## Finding the biaxial strain in the (001) plane that gives SiGe2Pb (P-4m2) a chosen in-plane stress

We want to find the biaxial strain in the (001) plane at which SiGe2Pb (P-4m2) has an in-plane stress of -1.1 GPa, give or take 0.1 GPa. To get there we run r2SCAN calculations in GPAW 26.7.0. The list of possible settings is short: -1, -0.5, +0.5 and +1 %. Nothing outside that list can be run.

At +1 %, our first calculation comes out at 1.0 GPa. The value so far is too high. We know that more stretching needs more tensile stress, so the next setting should be on the side this points to. That is +0.5 %, and it gives 0.5 GPa. From the last two runs, a linear estimate says about -1.10 %. We go to -1 %, as close as we can get, and the result is -1.1 GPa. This is close enough to -1.1 GPa, and we can stop after three runs.